The question is which of 9 films with (10-10) faces has an electron affinity of 4.723 eV, to within 0.040 eV. Candidates are calculated one after the other with PBEsol in GPAW 26.7.0. The atomic positions and cell shapes had been optimised with r2SCAN in advance.

Earlier calculations give the band gap of each candidate. The values are listed below.

```
candidate         crystal structure              film  band gap (eV)
ZnO(10-10)                 wurtzite             5.7 Å           1.30
MgCd5SeS5(10-10)               P31m             6.2 Å           2.15
KBiS2(10-10)                   R-3m             7.2 Å           0.16
ZnHgS2(10-10)                P6_3mc             3.4 Å           1.41
HgSe(10-10)                  P3_121            13.5 Å           1.09
KAlMo2O8(10-10)               P-3m1             9.7 Å           0.48
SiC(10-10)                 wurtzite  13.3 Å, H-capped           2.57
Cd3TeSe2(10-10)              P6_3mc             3.8 Å           1.69
ZnSe(10-10)                wurtzite            13.8 Å           1.60
```

In films with (10-10) faces, the electron affinity and the band gap have mostly varied in opposite directions in earlier results. The search relies on this tendency when choosing candidates. For the first candidate, ZnO(10-10), the electron affinity is 4.609 eV. The value falls short of the target, so the search moves to a smaller band gap. The next candidate, HgSe(10-10), has 1.09 eV. It yields 4.699 eV. It meets the target of 4.723 eV within the tolerance. The search ends after two runs.